Calculations with PBE in Quantum ESPRESSO are used to find which of 12 films that contain magnesium has a work function of 5.055 eV. Candidates are taken one by one, and a deviation of up to 0.060 eV is accepted.

Previous calculations provide the mean nearest-neighbour distance for all candidates:

| candidate | crystal structure | film | mean nearest-neighbour distance (Å) |
|---|---|---|---|
| MgRh2Bi(10-10) | – | 7 Å, Mg at the surface | 2.68 |
| LiMg5(10-11) | – | 11 Å, Li at the surface | 3.11 |
| MgHg2(100) | I4/mmm | 9.8 Å | 2.96 |
| MgHf2IN3(110) | P4/mmm | 11.2 Å | 2.30 |
| LiMg2(0001) | P6_3/mmc | 7.6 Å | 3.10 |
| Mg2Pb(111) | antifluorite | 12.0 Å | 2.94 |
| MgCd(110) | Pmma | 8.2 Å | 2.98 |
| MgTiCu2(110) | P4/mmm | 4.4 Å | 2.53 |
| Mg3Zn2O5(100) | C2/m | 13.1 Å | 2.03 |
| La9Mg2In(111) | – | 9 Å, Mg at the surface | 3.46 |
| Mg2AlAu(0001) | – | 8 Å, Al at the surface | 2.74 |
| Mg3Au(0001) | P6_3/mmc | 12.9 Å | 2.77 |

For films that contain magnesium, earlier results show that the work function is mostly smaller where the mean nearest-neighbour distance is larger. This helps in choosing which candidate to try. The first candidate is LiMg2(0001). Its work function comes out as 3.803 eV. Too low. The search moves to a smaller mean nearest-neighbour distance and takes MgHf2IN3(110) (2.30 Å). Its result is 4.786 eV. By a linear estimate from the last two results, the target lies near a mean nearest-neighbour distance of 2.08 Å. The closest candidate left is Mg3Zn2O5(100) (2.03 Å). It gives 5.079 eV. The result meets the target value 5.055 eV. This crystal is the one sought, found after three runs.